**Selecting among crystals of space group P3m1 by their effective hole mass**

We searched 10 crystals of space group P3m1 for an effective hole mass of 0.16 mₑ (within 0.03 mₑ). The effective hole mass of each candidate was computed in turn with r2SCAN in VASP. All structures were taken from an earlier relaxation with PBE. Each candidate's band gap is already available from earlier calculations, and we list these values here.

```
candidate	band gap (eV)
MgZn3O4	1.5
Mg3Zn3Cd2O8	1.1
Cd5HgTe6	0.6
Na3Li3P2	1.7
Na3Li3Sb2	1.3
CaTiSeO2	0.9
AlGaInP3	1.4
Na3Li3Bi2	0.6
MgCdSeS	1.7
Na3Li3As2	1.2
```

Earlier work on crystals of space group P3m1 shows that their band gap and effective hole mass mostly rise together: a larger band gap tends to mean a larger effective hole mass. This informs our choice. First in line is MgCdSeS. Its effective hole mass is 0.46 mₑ. Since the value is too high, the next candidate should have a smaller band gap. We chose Na3Li3As2, with 1.2 eV, and found 0.45 mₑ. The value lies above the target, so we move to Cd5HgTe6, whose smaller band gap of 0.6 eV should help. It gives 0.17 mₑ. This is within the tolerance of the target value, so this crystal is the one we were looking for, found after three runs.